The question was which of 10 crystals that contain ruthenium had a maximum zone-centre phonon frequency without LO shift of 187.1 cm⁻¹, within 10.0 cm⁻¹. It was answered by PET-OMat-S calculations in UPET, one candidate after another.

The table below gives the known mean atomic mass of each candidate.

| candidate | mean atomic mass (u) |
|---|---|
| GaRu3 (Fm-3m) | 93 |
| CoNiRu (I4mm) | 73 |
| TaCo2Ru2W (Imm2) | 114 |
| TiAlIrRu (P4mm) | 92 |
| CoRuSi2 (P2_1) | 54 |
| Co4NiRuGe4 (P4/mmm) | 69 |
| TiRuBi2O6 (Pmm2) | 66 |
| Co3Ru (C2/m) | 69 |
| VCo4Ru5 (P4/mmm) | 79 |
| RuW2 (P-3m1) | 156 |

The choice of the next candidate was guided by earlier results for crystals that contain ruthenium: in these, a higher mean atomic mass was mostly found together with a lower maximum zone-centre phonon frequency without LO shift.

First, TiRuBi2O6 was calculated, giving 669.2 cm⁻¹. The value exceeded the target, so the search moved to a higher mean atomic mass, taking RuW2 (156 u). It gave 180.2 cm⁻¹. This crystal met the target of 187.1 cm⁻¹ and was therefore the one sought.